Searching over pressure for a target lattice parameter a in Zr3HfO8 (P4/mmm)

For Zr3HfO8 (P4/mmm) I wanted the pressure at which the lattice parameter a reaches 3.573 Å, within 0.001 Å. I searched for it with r2SCAN+SOC calculations in the unnamed code. The available settings are 0, 1.5, 3, 4.5 and 6 GPa. No runs are possible between or beyond these values.

I started at 0 GPa, which gave 3.593 Å. At this point the result was too high. It is known that pressure usually shortens the lattice parameters, and that told me which side to search on. The next setting was 1.5 GPa, with a result of 3.586 Å.

A straight line through the last two runs reaches the target at about 4.3 GPa. The nearest setting available is 4.5 GPa, and it gave 3.573 Å. Since this lies within the tolerance, no further runs were needed. The search took three runs in total.